# Target net spin moment per atom among crystals with the cubic Laves structure

Calculations with PBEsol in VASP were made, one candidate at a time, to find which of 14 crystals with the cubic Laves structure had a net spin moment per atom of 2.5 μB within 0.1 μB. The table below lists the density of states near the Fermi level of each candidate, taken from earlier calculations.

| candidate | DOS within 0.2 eV of the Fermi level (states/eV per atom) |
|---|---|
| GdMn2 | 1.55 |
| MnCo2 | 1.11 |
| TiTa2 | 2.00 |
| GdRh2 | 0.56 |
| NbCo2 | 1.55 |
| LuCo2 | 1.21 |
| GdCd2 | 1.07 |
| GdAl2 | 0.53 |
| Ti2Ta | 1.82 |
| GdFe2 | 1.11 |
| HfFe2 | 0.81 |
| TiCo2 | 1.36 |
| Li2Ce | 2.57 |
| NbFe2 | 1.37 |

The choice was guided by earlier results for crystals with the cubic Laves structure, in which a higher density of states near the Fermi level mostly went with a smaller net spin moment per atom. The calculation for GdMn2, taken first, gave 0.8 μB. Since the value fell short of the target, GdAl2, with its lower density of states near the Fermi level of 0.53 states/eV per atom, was taken next, giving 2.5 μB. This one fell within the tolerance and was taken as the result of the search for 2.5 μB.